This search looks for the pressure that gives YAgSO (I-4m2) a lattice parameter a of 5.13 Å, with a tolerance of 0.01 Å. All runs use PBE in the unnamed code. The available settings are limited to 0, 2, 4 and 6 GPa.

At 0 GPa, the first result is 5.22 Å. It is known that pressure usually shortens the lattice parameters. The value so far being too high, 4 GPa was chosen next and gave 5.16 Å.

A linear estimate points to roughly 6.0 GPa, so the next run is at the nearest setting, 6 GPa. It gives 5.13 Å. This lies within the tolerance of the target, so the search ends.